At which biaxial strain in the (0001) plane does the in-plane stress of GeSn (P3m1) come to -2.62 GPa, within 0.30 GPa? This was answered with LDA calculations in CP2K. Runs were possible only at -2, -1, +1 and +2 %.

The first run, at +1 %, gave 1.21 GPa. The last value came out too high. As more stretching needs more tensile stress, the appropriate side was clear, and -1 % produced -1.40 GPa. A linear estimate from the last two runs put the target near -1.9 %. The run at -2 %, the closest setting available, gave -2.83 GPa. The result fell inside the tolerance, so no further runs were made. The search took three runs.